**Setting the mean nearest-neighbour distance of GaCuSe2 (I-42d) by variation of biaxial strain in the (110) plane**

Using HSEsol in VASP 6.6.1, runs on GaCuSe2 (I-42d) are made at several values of biaxial strain in the (110) plane until the mean nearest-neighbour distance comes to 2.4121 Å, within 0.0004 Å. It should be recorded that runs were possible at 0, +0.75, +1.5 and +2.25 % and at no other settings.

A first calculation was made at 0 %. It gave 2.4013 Å. Since the value so far is too low and stretching a crystal usually moves its atoms apart, the search continued with +1.5 %. This run gave 2.4121 Å. The result agrees with the target of 2.4121 Å within the tolerance, so no further runs are needed. The search took two runs.